For KZnP (P6_3/mmc), we look for the biaxial strain in the (0001) plane at which the mean nearest-neighbour distance equals 2.7613 Å within a tolerance of 0.0030 Å. The answer is found by running PBE calculations in VASP at several settings. The settings available for runs are -1, 0, +1 and +2 %, and each run uses exactly one of them.

A first calculation at 0 % returns 2.7436 Å.

The result up to here was too low. Given that stretching a crystal usually moves its atoms apart, the appropriate next setting was +1 %, and it gave 2.7625 Å.

This is within the tolerance of the target, so the search ended here after two runs.

Between the runs, exactly 2.7613 Å would correspond to about +0.94 %, as estimated by interpolation.